Searching crystals that contain aluminium for a target maximum atomic spin moment

We searched 13 crystals that contain aluminium for a maximum atomic spin moment of 4.30 μB (tolerance 0.20 μB), calculating one candidate after another with PBE+U in VASP.

Previous calculations provide the volume per atom for every candidate, listed below.

| candidate | structure | volume per atom (Å³) |
|---|---|---|
| Eu3Al8GaRu3 | P4/mmm | 18.9 |
| EuAl3In | Imma | 22.3 |
| VAlNiO4 | Imma | 10.4 |
| Gd2Al9RhIr2 | Cmcm | 17.0 |
| GdAl7Ag3 | R-3c | 18.6 |
| EuAlRe2C | Cmcm | 17.0 |
| Gd2Al4Ga8Pd | P4/nbm | 19.2 |
| TiAlFeO5 | Cmc2_1 | 11.1 |
| VAl7Bi4O18 | P2 | 12.6 |
| GdAl2Rh4Ge4 | I-42m | 17.9 |
| La3EuAl14Rh2 | Imm2 | 20.9 |
| EuAl2Fe3 | P6/mmm | 16.4 |
| AlIn2Fe3O9 | Cmcm | 11.5 |

The choice is guided by earlier results for crystals that contain aluminium: in these, a larger volume per atom usually comes with a larger maximum atomic spin moment.

1. The search starts with EuAl2Fe3, giving 6.73 μB.
2. Above the target, hence a smaller volume per atom: AlIn2Fe3O9, with 11.5 Å³, gives 4.25 μB.

This is the crystal sought, so the search ends here.